The goal was to find, among 12 crystals of two elements, a crystal with a minimum direct gap of 4.7 eV, give or take 0.2 eV. Candidates were calculated one by one with SCAN+rVV10 in VASP. Earlier calculations had already given the mean nearest-neighbour distance of each candidate, as listed below.

```
candidate  structure  mean nearest-neighbour distance (Å)
SiS2           I-42d                                 2.13
SeO2            Aea2                                 1.64
SnF3           Fm-3m                                 2.03
Te2C            Cmce                                 1.92
BeS            P-3m1                                 2.08
GeF3           Fm-3m                                 1.86
SiTe2          I-42d                                 2.52
CdTe          P3_121                                 2.83
InSe           P-6m2                                 2.64
WS2              R3m                                 2.40
HfSe2         Pca2_1                                 2.62
MgTe        P4_2/mnm                                 2.77
```

For crystals of two elements, earlier results suggested that a larger mean nearest-neighbour distance usually meant a smaller minimum direct gap, so the search followed that lead.

The calculation for HfSe2, the first candidate, gave 1.4 eV. That was too low, so the next candidate had a smaller mean nearest-neighbour distance: GeF3, with 1.86 Å. It gave 4.7 eV. The match was close enough to 4.7 eV, and the search among the crystals ended with this one.